The question was what pressure brings the volume per atom of SiPbP2 (R3m) to 25.4 Å³, give or take 0.1 Å³. I searched for the answer with rev-vdW-DF2 in Quantum ESPRESSO 7.5. Any run I do has to be at one of 0, 1, 2 and 3 GPa, as no other settings are possible.

The first calculation was at 0 GPa. It came out at 26.3 Å³. The last result was too high, and since pressure lowers the volume per atom, 2 GPa was the sensible next setting. That run gave 24.6 Å³. A straight line through the last two runs reaches the target at about 1.1 GPa. The nearest setting I could use was 1 GPa, and it gave 25.4 Å³. This is close enough to 25.4 Å³, and the search ended with that run.

Listed in the order I made them, these are all the runs mentioned above.

```json
[
  {"pressure (GPa)": 0, "volume per atom (Å³)": 26.3},
  {"pressure (GPa)": 2, "volume per atom (Å³)": 24.6},
  {"pressure (GPa)": 1, "volume per atom (Å³)": 25.4}
]
```